We look for the shear strain between [110] and [001] at which TiC (rock salt) has a maximum zone-centre phonon frequency without LO shift of 540 cm⁻¹, within 1 cm⁻¹, and run PBEsol calculations in the unnamed code to find it. A run is possible at 0, +1.12, +2.25 and +3.38 %, and at no setting in between or beyond.

We start at +3.38 % and obtain 557 cm⁻¹.

A value that is too high at the outermost setting leaves only one direction open. The search therefore tries +2.25 % next and obtains 552 cm⁻¹.

A straight line through the two latest runs hits the target at roughly -0.5 %. At 0 %, the nearest available setting, the result is 540 cm⁻¹.

That matches the target of 540 cm⁻¹ within the tolerance, and the search ends after three runs.